We looked for the biaxial strain in the (001) plane at which the strain normal to the plane of Nb2Pd3Se8 (Pbam) comes to -0.44 %, allowing a tolerance of 0.07 %. Each run used PET-MAD-S 1.6 in UPET 0.3.1. Calculations are available only at the following settings: -2, -1, +1 and +2 %.

At -2 %, the starting point, the result is 0.95 %. The value so far is too high. Since a crystal that is stretched in a plane usually gets thinner across it, the next setting to try is +1 %, which gives -0.21 %.

From the last two runs, a linear estimate places the target at about +1.6 %. At +2 %, the closest available setting, the result is -0.43 %. That is close enough to the target of -0.44 %, and the search ends.